We look for the thickness of a hydrogen-capped film with (100) faces that brings the ionisation energy of Si3Ge (Fmm2) to 5.0 eV (tolerance 0.1 eV), calculating with LDA in CP2K. Keep in mind that runs are restricted to 5.8, 7.8, 9.7 and 11.7 Å.

A first run at 11.7 Å comes out at 4.4 eV. We started at the end of the range, and the result came out too low. That leaves settings on one side only. Next is 9.7 Å, which gives 4.5 eV. Closer, but not there yet. We continue to 7.8 Å and get 4.7 eV. That step went the right way but not far enough, so the next run is further on, at 5.8 Å. It gives 5.0 eV. Close enough to the target of 5.0 eV. The search ends after four runs.